The density of Mo4Se3S5 (Cm) depends on the biaxial strain in the (100) plane. We seek the setting that gives 5.825 g/cm³, within 0.020 g/cm³, using calculations with PET-MAD-S 1.6+D3(BJ) in UPET 0.3.1. Calculations are available only at the following settings: -3.6, -2.4, -1.2 and 0 %.

The first run, at 0 %, gives 5.747 g/cm³. As the value found so far is too low and stretching a crystal usually lowers its density, the search continues with -2.4 %. The result at this setting is 5.982 g/cm³. A straight line through the last two runs reaches the target at about -0.8 %. The nearest available setting is -1.2 %, which gives 5.869 g/cm³. No available setting meets the target of 5.825 g/cm³. It lies between the results for the neighbouring settings -1.2 % and 0 %, but both fall outside the tolerance. The nearest result is that for -1.2 %, namely 5.869 g/cm³, and linear interpolation places the target at about -0.8 %.